We look for the biaxial strain in the (0001) plane that brings the band gap of HfS2 (CdI2 type) to 1.08 eV, allowing a deviation of 0.02 eV. Each run uses r2SCAN in Quantum ESPRESSO. Before these calculations, the structures had been relaxed with PBE+D3(BJ). Calculations can only be carried out at the following settings: -3, -1.5, 0, +1.5 and +3 %.

The first run, at 0 %, gives 0.95 eV. The value is below the target. With only one run, the direction is not yet known, so we try +1.5 % as well and obtain 1.03 eV.

A straight line through the last two runs reaches the target at about +2.4 %. The nearest available setting is +3 %, which gives 1.11 eV. No setting meets the target. The target of 1.08 eV falls between the results for +1.5 % and +3 %, two neighbouring settings, yet both miss it by more than the tolerance. The nearest result comes from +3 %, at 1.11 eV, and a straight line between the two gives roughly +2.4 %.